# Setting the maximum atomic spin moment of V2Te3 (R-3) through the choice of biaxial strain in the (0001) plane

Calculations with PBEsol in FLEUR determine at which biaxial strain in the (0001) plane the maximum atomic spin moment of V2Te3 (R-3) reaches 2.063 μB within 0.006 μB. Prior to these calculations, the structures were relaxed with PBE. Calculations are available only at -2, -1, 0, +1 and +2 %.

We start at +1 %, which gives 2.037 μB.

The result is below the target. To find the direction, a second run is made at 0 %, which gives 2.010 μB.

A straight line through the last two runs reaches the target at about +2.0 %. The nearest available setting, +2 %, gives 2.060 μB.

The result matches the target of 2.063 μB within tolerance, and no further runs are needed.

For reference, the complete sequence of runs is tabulated below.

```
strain (%),max. spin moment of an atom (μB)
1,2.037
0,2.010
2,2.060
```